Our aim was to tune the strain along [010] under uniaxial stress until the minimum direct gap of AlInS3 (Cm) came within 0.007 eV of 1.767 eV. All runs were done in FLEUR MaX-R8.1 with LDA. The geometries were relaxed first, using PBE+D3(BJ), and then kept fixed for these calculations. Our choice was restricted to the settings we could actually run, which were -3, -2, -1 and 0 %.

We started at -1 % and got 1.746 eV.

That falls short of the target. To find out which direction helps, we made a second run at 0 % and got 1.770 eV.

That is within the tolerance, so the search stops here.